We look for a crystal with a maximum zone-centre phonon frequency without LO shift of 974 cm⁻¹, give or take 20 cm⁻¹, among 14 crystals of three elements. The calculations use PET-OMat-S in UPET and are done for one candidate at a time.

The table below lists the mean nearest-neighbour distance for each candidate, taken from earlier calculations.

| candidate | structure | mean nearest-neighbour distance (Å) |
|---|---|---|
| TiTaW2 | P4/mmm | 2.783 |
| Si2GeC | P-4m2 | 2.083 |
| HfVO4 | P2_12_12 | 1.956 |
| Al2GaSb3 | Imm2 | 2.694 |
| Co2PtO4 | Imma | 2.023 |
| Ti4Nb4C5 | Cm | 2.141 |
| WMoO6 | P4cc | 1.842 |
| FeCo2Sn | Heusler | 2.593 |
| ZrFe2Sn2 | I4/mmm | 2.711 |
| Si3GeSn2 | P3m1 | 2.499 |
| SrTiO3 | I4/mcm | 2.112 |
| CoPdRu2 | P4/mmm | 2.588 |
| Ga7As5P2 | R3m | 2.442 |
| ZnGa2As2 | Cmmm | 2.683 |

Since earlier results for crystals of three elements show the maximum zone-centre phonon frequency without LO shift mostly falling as the mean nearest-neighbour distance rises, we choose candidates with this in mind.

For the first candidate, TiTaW2, we obtain a maximum zone-centre phonon frequency without LO shift of 247 cm⁻¹. The result is below the target. The next candidate should have a smaller mean nearest-neighbour distance, so we take WMoO6 (1.842 Å) and obtain 977 cm⁻¹. Since this crystal meets the target, the search is finished after two runs.